Exercise: screening crystals of three elements for a chosen mean nearest-neighbour distance

Among 16 crystals of three elements, which one has a mean nearest-neighbour distance of 3.0384 Å, within 0.0400 Å? I find out with rVV10 calculations in the unnamed plane-wave code, one crystal at a time. The mean atomic mass of each candidate is already known and listed below.

```
candidate  structure  mean atomic mass (u)
TaPt2S6         C2/m                    85
PTeS2             P1                    56
CdSnO2          P4mm                    66
ZnCoSe2        P-4m2                    71
Mn2PBr          P3m1                    55
ZrNb3S8        P-3m1                    52
TiFeI6            R3                   108
In2Ge2S5       P-3m1                    59
TaWTe4         P-6m2                   146
MoSeS          P-3m1                    69
ZnMoO4          C2/c                    38
VMo3Te8           Pm                   113
NbSi2C3         P3m1                    31
B3SbN4          Imm2                    26
Ge3Se2S4       P-3m1                    56
BiTeCl        P6_3mc                   124
```

Among crystals of three elements, earlier results show that a higher mean atomic mass mostly comes with a larger mean nearest-neighbour distance. So I use the mean atomic mass to decide which candidate to try.

For TiFeI6, the first candidate, I get a mean nearest-neighbour distance of 2.7906 Å. Since the value is too low, I move to BiTeCl, whose mean atomic mass is higher at 124 u. The result is 3.0382 Å. This is the crystal I was after, which ends the search.